We seek, among 8 films that contain gallium, a crystal with an electron affinity of 6.15 eV to within 0.05 eV. Each candidate is calculated in turn with rev-vdW-DF2, using CP2K. Before these calculations were made, the structures had been relaxed with a different method, PBEsol.

As a starting point, the following table lists the band gap for each candidate, as known from earlier calculations.

| candidate | crystal structure | film | band gap (eV) |
|---|---|---|---|
| GaInS2(100) | Pmn2_1 | 3.8 Å | 1.19 |
| Al2Ga3Sb4As(010) | Cm | 4.3 Å | 1.21 |
| AlGaIn3P5(010) | Imm2 | 4.0 Å | 1.61 |
| Al2GaAs2P(11-20) | P3m1 | 5.9 Å | 0.35 |
| GaCuSe2(110) | I-42d | 4.0 Å | 1.79 |
| Ga3AlN4(11-20) | P3m1 | 6.3 Å | 1.99 |
| Ga2SeS2(010) | Cc | 13.1 Å | 1.31 |
| GaInO3(001) | C2/m | 5.9 Å | 0.75 |

Earlier results for films that contain gallium show that those with a larger band gap mostly have a smaller electron affinity. This guides the choice among the candidates.

1. A first calculation, for Ga3AlN4(11-20), gives 4.12 eV.
2. Since the result falls short of the target, we turn to a smaller band gap and take GaInO3(001), with 0.75 eV, which gives 6.15 eV.

This meets the target 6.15 eV within the tolerance, and the search among the crystals concludes after two runs.